## A crystal with a chosen minimum direct gap among crystals that contain aluminium

To identify which of 13 crystals that contain aluminium has a minimum direct gap of 1.521 eV within 0.100 eV, we calculate the candidates one at a time with LDA in CP2K.

The following table gives the volume per atom of each candidate as obtained in earlier calculations.

| candidate | volume per atom (Å³) |
|---|---|
| AlClO (Pmmn) | 14.2 |
| AlIn3N4 (Pc) | 13.8 |
| AlBN2 (R-3m) | 6.6 |
| Al3InP4 (P-4m2) | 21.1 |
| YAl2Ga2InP6 (Cm) | 22.1 |
| Al4As3P (Amm2) | 21.7 |
| AlAgSeS (I2_12_12_1) | 21.7 |
| Al3BiAsP (Imm2) | 24.0 |
| AlB3As2N2 (Pmm2) | 13.0 |
| ScAlN2 (Pca2_1) | 11.3 |
| Al2InBN4 (P-42m) | 10.0 |
| Al2GaSb2P (P3m1) | 25.2 |
| Al3GaH12 (R-3m) | 11.2 |

We rely on earlier results for crystals that contain aluminium, in which a larger volume per atom mostly accompanies a smaller minimum direct gap, to select among the candidates.

For Al4As3P, the first candidate, we obtain a minimum direct gap of 1.407 eV.

This is too low, so we turn to a crystal with a smaller volume per atom: Al3InP4, with 21.1 Å³, gives 1.467 eV.

Al3InP4 meets the target with 1.467 eV, after two runs.